To find which of 12 crystals of space group I-42d reaches a band gap of 0.51 eV within 0.07 eV, the band gap is calculated for one candidate after another with TASK in GPAW. Structure relaxation was done separately, with PBEsol, before these calculations. The mean atomic mass of each candidate is already known and is listed below.

```
candidate  mean atomic mass (u)
CuInS2                     60.6
GaCuS2                     49.3
CdGeAs2                    83.7
SiSe2                      62.0
CuBS2                      34.6
MgSiAs2                    50.6
InAgSe2                    95.2
MgHfAs2                    88.2
AlAgO2                     41.7
CdSnAs2                    95.2
InCuTe2                   108.4
GeSe2                      76.9
```

Among crystals of space group I-42d, a higher mean atomic mass mostly goes with a smaller band gap, according to earlier results. The search uses this.

Run 1 is GaCuS2. Its band gap is 1.88 eV.

The value is above the target, so CdGeAs2 comes next. Its mean atomic mass, 83.7 u, is higher, and its result is 0.55 eV.

This is the crystal that was looked for, after two runs.